### TaCuAg2Te4 (P-42m): adjusting pressure to reach a set volume per atom

We looked for the pressure at which TaCuAg2Te4 (P-42m) has a volume per atom of 29.7 Å³, to within 0.3 Å³, using HSE06 in VASP. The possible settings were 0, 1.5, 3 and 6 GPa, and runs were restricted to these.

The search began at 0 GPa. The result was 31.7 Å³. Because pressure lowers the volume per atom and the last result was too high, the next setting followed directly: 3 GPa. Its run gave 28.3 Å³. Drawing a straight line through the last two results put the target near 1.8 GPa. The closest setting we could use was 1.5 GPa. It gave 29.8 Å³. This was within the tolerance, so the search ended after three runs.